**Selecting by effective hole mass from a set of crystals of space group R3m**

Calculations with r2SCAN+rVV10 in VASP, one candidate at a time, are used to find which of 12 crystals of space group R3m has an effective hole mass of 0.148 mₑ, within 0.030 mₑ. The crystal structures used here had been relaxed beforehand with PBE+D3(BJ).

Earlier calculations give the band gap of each candidate, listed in the table below.

```
candidate      band gap (eV)
Cd2PI                  0.410
InBi2SbSe6             0.456
GaBP2                  0.542
ScAsTeSe2              0.714
GaInS2                 1.350
Bi2Sb2Te2Se3S          0.663
WMoS4                  0.908
ZrHfI2N2               1.016
Hf2BrN2Cl              2.289
ZnSiN2                 1.050
InBi2SbS6              0.837
MoTeSe                 0.648
```

For crystals of space group R3m, earlier results suggest that the effective hole mass tends to be larger when the band gap is larger. We let this guide the search.

The first candidate is InBi2SbSe6, and its effective hole mass comes out as 0.338 mₑ.

The result is above the target. The next candidate should have a smaller band gap, so we take Cd2PI (0.410 eV) and obtain 0.162 mₑ.

This is the crystal we were looking for, so the search ends after two runs.